### Finding the strain along [100] under uniaxial stress at which CsPbBr2Cl (P4/mmm) has a given volume per atom

Exercise: at which strain along [100] under uniaxial stress does the volume per atom of CsPbBr2Cl (P4/mmm) reach 40.3 Å³, within 0.1 Å³? We answer this with calculations using PBE in VASP 6.6.1. Only the following settings can be computed: -4.5, -3, -1.5 and 0 %.

Start with 0 %. The calculation returns 41.6 Å³. The value so far is too high. We know that stretching a crystal usually gives it more volume. So the next setting is −1.5 %, on the side this points to. It gives 41.1 Å³.

The last two runs define a straight line. On it, the target lies at roughly −3.9 %. The closest setting we can use is −4.5 %, which gives 40.3 Å³. The target of 40.3 Å³ is reached within the tolerance. The search ends after three runs.

The next table sums up every run described above. The order is the order of the runs.

| strain (%) | volume per atom (Å³) |
|---|---|
| 0 | 41.6 |
| −1.5 | 41.1 |
| −4.5 | 40.3 |